**Tuning the maximum zone-centre phonon frequency without LO shift of Al2CuRh (P4/mmm) through the biaxial strain in the (001) plane**

To find the biaxial strain in the (001) plane that gives Al2CuRh (P4/mmm) a maximum zone-centre phonon frequency without LO shift of 369.57 cm⁻¹ (within 0.60 cm⁻¹), I ran UPET 0.3.1 with PET-OMAD-S at several settings. We can only run it at -2, -1, 0, +1 and +2 %.

First I tried 0 %. The result was 363.49 cm⁻¹. That was below the target, and one run can't show the direction. A second run at −2 % gave 356.90 cm⁻¹. From the last two runs, a linear estimate gives roughly +1.8 %. So I ran +2 %, the nearest setting. That gave 369.16 cm⁻¹. This lies within the tolerance of the target. The search took three runs.